Adjusting biaxial strain in the (100) plane to reach a target mean nearest-neighbour distance in VNi2 (Immm)

Using PET-OMAD-S in UPET 0.3.1, runs on VNi2 (Immm) are made at several values of biaxial strain in the (100) plane until the mean nearest-neighbour distance comes to 2.468 Å, within 0.002 Å. Calculations could be carried out only at the following settings: -1.5, -1, -0.5 and 0 %.

The series began at 0 %, with a result of 2.489 Å. The present result is too high, and because stretching a crystal usually moves its atoms apart, the appropriate side of the range is clear. The next run, at -0.5 %, returned 2.480 Å. According to a linear estimate based on the last two runs, the target lies at about -1.17 %. The nearest possible setting is -1 %, and it gave 2.468 Å. The target is thus met within the tolerance, and the search concludes.